# Finding the biaxial strain in the (010) plane that gives Sb2Se3 (Pnma) a target band gap

The aim of this search is to find the biaxial strain in the (010) plane at which the band gap of Sb2Se3 (Pnma) reaches 0.97 eV, within 0.01 eV. Each run is an r2SCAN+D4 calculation in VASP. The calculations start from structures that were relaxed earlier with HSE06+D3. Runs are available only at the following settings: -3, -2, -1 and 0 %.

Starting at 0 %, the calculation returns 1.13 eV. With the first run at the edge of the available settings already too high, the search can only continue in one direction. It proceeds to -1 %, where the result is 1.08 eV.

A straight line through the last two runs reaches the target at about -3.2 %. The nearest available setting is -3 %, which gives 0.95 eV. The target lies between the results at -3 % and -1 %, so the next run is at -2 %, between the two. It gives 1.02 eV. Since -3 % and -2 % are neighbours among the available settings and their results bracket 0.97 eV without either being within the tolerance, no setting satisfies the search. The best available is -3 %, at 0.95 eV. Linear interpolation gives about -2.7 % for the target.

The table below lists every run described above, in the order in which it was made.

```
strain (%),band gap (eV)
0,1.13
-1,1.08
-3,0.95
-2,1.02
```